We looked for the share of P replaced by N that brings the lattice parameter b of TaNbP2 (Imm2) to 10.75 Å, with a tolerance of 0.05 Å, using PBEsol in VASP 6.6.1. Our choice was restricted to the settings we could actually run, which were 0, 25, 50, 75 and 100 %.

The first run, at 100 %, gives 10.22 Å. The value from the first run, at the extreme setting, was too low. With only one direction left to go, we moved on to 50 %. This run gave 10.77 Å. That lies within the tolerance of the target, so no more runs are needed. If we interpolate between our runs, the value would be exactly 10.75 Å at roughly 51.8 %.